At which share of Hf replaced by Ti does the maximum zone-centre vibration frequency of ZrHf3O8 (P-42m) come to 746.48 cm⁻¹? The tolerance is 3.00 cm⁻¹. Runs are done with PBEsol in VASP. The choice is limited to 0, 33.3, 66.7 and 100 %. Runs at other settings are not possible.

Run 1, at 33.3 %: 730.22 cm⁻¹.

The value lies below the target. A second run at 66.7 % should show the direction. It gives 745.18 cm⁻¹.

The target was 746.48 cm⁻¹. This result is within the tolerance. No further runs are needed.